The aim was to identify the biaxial strain in the (001) plane at which Cd2PbF6 (I4/mmm) has a volume per atom of 14.945 Å³, within 0.050 Å³. To this end, PBEsol calculations were carried out with CP2K 2026.2. Runs can be performed only at the settings -1.5, 0, +1.5 and +3 %, and no intermediate values are accessible.

At 0 %, a value of 14.575 Å³ was obtained. The value obtained so far was too low. Since stretching a crystal usually gives it more volume, the search moved to +3 %, which gave 15.107 Å³. A straight line through the last two runs reaches the target at about +2.1 %. The nearest available setting, +1.5 %, gave 14.837 Å³. Although the target of 14.945 Å³ is bracketed by the results for the neighbouring settings +1.5 % and +3 %, both deviate from it by more than the tolerance. The best agreement is found for +1.5 %, with 14.837 Å³. By linear interpolation, the target would be reached at roughly +2.1 %.